### Locating the thickness of a film with (11-20) faces that yields a desired density of states near the Fermi level for NbN (WC type)

Using VASP 6.6.1 with RPBE, we search for the thickness of a film with (11-20) faces that brings the density of states near the Fermi level of NbN (WC type) to 0.551 states/eV per atom within 0.003 states/eV per atom. These calculations start from structures relaxed with PBE. No setting other than 4.4, 5.9, 7.4 and 8.9 Å can be sampled.

The first run, at 7.4 Å, gives 0.557 states/eV per atom. Too high, but a single point leaves the direction open, so a second run follows at 4.4 Å. It yields 0.883 states/eV per atom. The last step went the wrong way, so 8.9 Å, on the other side, is next. It gives 0.549 states/eV per atom. The search is complete after three runs, since this value matches the target within the tolerance.